## Finding the biaxial strain in the (010) plane that gives Sc2Al2InN5 (C2/m) the volume per atom I want

To find the biaxial strain in the (010) plane at which Sc2Al2InN5 (C2/m) has a volume per atom of 10.48 Å³ (within 0.02 Å³), I ran a series of PET-OMat-S calculations with UPET 0.3.1. Only -1, -0.5, 0, +0.5 and +1 % are available as settings for the runs.

The first run, at 0 %, gives 10.66 Å³. The value so far is too high, and since stretching a crystal usually gives it more volume, the next setting to try is -1 %, which gives 10.49 Å³. That meets the target within the tolerance, so we can stop here.